# Finding the biaxial strain in the (0001) plane that gives NbWMo2S8 (P3m1) a chosen volume per atom

The task here is to find the biaxial strain in the (0001) plane that brings the volume per atom of NbWMo2S8 (P3m1) to 17.420 Å³, with a tolerance of 0.040 Å³. The answer comes from calculations with GFN1-xTB using tblite. Calculations are available only at the following settings: -1, 0, +1 and +2 %.

Our starting point is 0 %, which gives 17.151 Å³.

The value so far is too low. Since stretching a crystal usually gives it more volume, the next setting should lie on the side this indicates, so we try +2 %. It gives 17.741 Å³.

If we draw a straight line through the last two results, it meets the target near +0.9 %. We run at +1 %, the closest setting available, and obtain 17.445 Å³.

The search therefore ends after three runs, since the result is within the tolerance.